At what biaxial strain in the (10-10) plane does the band gap of GaAlN2 (P3m1) reach 2.62 eV, within 0.01 eV? Calculations with LDA in CP2K answer this question. The crystal structures had been relaxed beforehand with a different method, PBE. The settings open to calculation are -2.4, -1.6, -0.8 and 0 %.

We begin at 0 %. The result is 2.57 eV.

With the first run at the edge of the range and its value too low, one side of the range is closed. The next run is at -1.6 %. Its value is 2.68 eV.

A straight line through the last two runs reaches the target at about -0.73 %. The nearest available setting is -0.8 %, and it gives 2.63 eV.

The result falls within the tolerance around the target. The search is complete after three runs.